Which of 12 crystals that contain tungsten has a formation energy of -0.36 eV/atom, within 0.08 eV/atom? The formation energy was calculated for one candidate at a time with PBE in Quantum ESPRESSO.

The table below gives, for each candidate, the mean nearest-neighbour distance obtained in earlier calculations.

```
candidate  structure  mean nearest-neighbour distance (Å)
Ta2W2Mo         I4mm                               2.7682
Al12W           Im-3                               2.7359
TiW2Si2C5        R3m                               1.9513
Ni2WMo2         C2/m                               2.6024
Cr2WMoN4        P3m1                               2.0918
CrW3O12         Pmmm                               1.8725
W5Si7Ge3        Fmm2                               2.6187
WMo6            C2/m                               2.7385
WMo7N8            Cm                               2.1526
Li2WO4        spinel                               1.9020
Ta5WC6          Cmmm                               2.2217
WGeO5           I4mm                               1.8238
```

The selection is guided by earlier results for crystals that contain tungsten: in these, a larger mean nearest-neighbour distance mostly goes with a higher formation energy.

The first candidate is CrW3O12, whose formation energy comes out as -1.88 eV/atom. The next candidate is Ni2WMo2, selected for its larger mean nearest-neighbour distance of 2.6024 Å, since the previous value was too low. Its result is 0.08 eV/atom. As the result exceeds the target, the search moves to a smaller mean nearest-neighbour distance. The next candidate, WMo7N8 (2.1526 Å), yields -0.41 eV/atom. This crystal meets the target within the tolerance and is the one sought.